## Tuning the Young's modulus of BeO (wurtzite) by pressure

Calculations with PBEsol in Quantum ESPRESSO were used to locate the pressure at which the Young's modulus of BeO (wurtzite) came to 387 GPa, within 2 GPa. Only the settings 0, 5, 10 and 20 GPa were available for the calculations.

The search began at 0 GPa, which gave 375 GPa. Since the opening run at an outermost setting fell short of the target, the search continued on the one remaining side, with 5 GPa, which yielded 388 GPa. With this value within the tolerance, the search ended.